Target: a maximum zone-centre phonon frequency without LO shift of 487.6 cm⁻¹, within 9.0 cm⁻¹, from a pool of 10 crystals that contain arsenic. Each run covers one candidate, using PET-MAD-S 1.6 in UPET 0.3.1. The table below lists the bulk modulus for each candidate, as known from earlier calculations.

```
candidate    structure  bulk modulus (GPa)
Al4Ga2AsN5          Cm                 167
MgSiAs2           R-3m                  76
InCuAsCl    I2_12_12_1                  44
Ga4Sb2AsP        P-42m                  58
In5SbAs3P           Cm                  55
GaIn2As3          Imm2                  57
In3SbAsP          P3m1                  53
AlGaInAs3         Imm2                  63
AlGa2As2N        I-4m2                  91
Ga7Sb5As2          R3m                  53
```

Among crystals that contain arsenic, a higher bulk modulus has mostly gone with a higher maximum zone-centre phonon frequency without LO shift in earlier results, and the search uses this as a guide. For Ga7Sb5As2, the first candidate, the result is 258.8 cm⁻¹. Below target, so we choose a higher bulk modulus. AlGa2As2N (91 GPa) gives 488.6 cm⁻¹. With this result, the crystal that was looked for is found after two runs.